Which of 11 crystals of space group P3m1 has an effective hole mass of 0.359 mₑ, within 0.010 mₑ? The effective hole mass is calculated with PBE+D3(BJ) in VASP, one candidate at a time.

The band gap of each candidate is known from earlier calculations:

```
candidate     band gap (eV)
Sc2Te2ICl             0.850
Sn5SeS9               0.745
ZrSn2Se2S4            0.505
Al8Te4Se3S            0.876
ZrHfSeS3              0.397
Al2Ga2Te2SeS          0.726
Al8Se7S               1.188
Al8Te3Se3S2           0.688
Ga7InSe7S             0.766
AlGaTe2               0.429
TiPBr                 1.101
```

Among crystals of space group P3m1, a larger band gap mostly goes with a larger effective hole mass, according to earlier results. The search uses this as a guide.

1. ZrHfSeS3 is calculated first. The result is 0.298 mₑ.
2. That is too low, so the next candidate has a larger band gap: ZrSn2Se2S4, with 0.505 eV. It gives 0.362 mₑ.

That settles it: this is the crystal that was looked for.